This section traces a search for the biaxial strain in the (001) plane at which the band gap of Zr3GeO8 (I-42m) equals 3.989 eV, within 0.010 eV, based on PW91 calculations performed in VASP 6.6.1. All calculations start from crystal structures that were first relaxed with PBE. No settings other than -1.6, -0.8, 0, +0.8 and +1.6 % were considered in the runs.

A first calculation at −0.8 % gives a value of 4.113 eV. This is too high, and a single run does not show which way to go, so a second run is made at +0.8 %. It gives 3.989 eV. That result is close enough to the target, so no further runs are needed. In total the search took two runs.